Crystals that contain germanium: search for a set band gap

Among 11 crystals that contain germanium, a crystal with a band gap of 0.629 eV, within 0.100 eV, was sought. Candidates were calculated one after another with PBE+D3(BJ) in the unnamed code. The mean nearest-neighbour distance of each candidate was known from earlier calculations and is listed in the table below.

```
candidate         mean nearest-neighbour distance (Å)
ZrGeTe (P4/nmm)                                 2.846
GeSnSe4 (P-3m1)                                 2.657
GeSnSe3S (Cm)                                   2.545
GeSe2 (Ibam)                                    2.393
Si3GeO8 (C2/m)                                  1.781
SiGeP2 (P3m1)                                   2.294
HfTi2GeO8 (Pmm2)                                1.898
GeSn3S8 (I-42m)                                 2.354
SiGeS4 (P-4m2)                                  2.202
GeSnS4 (I4_1/a)                                 2.278
GeSnF8 (C2/m)                                   1.865
```

Among crystals that contain germanium, a larger mean nearest-neighbour distance had mostly gone with a smaller band gap in earlier results, and the candidates were chosen accordingly.

The first candidate was GeSnSe3S, with a band gap of 0.149 eV.

The result fell short of the target, and GeSe2, whose mean nearest-neighbour distance was 2.393 Å, was chosen for its smaller mean nearest-neighbour distance. It gave 0.619 eV.

With this result, the crystal that had been sought was found after two runs.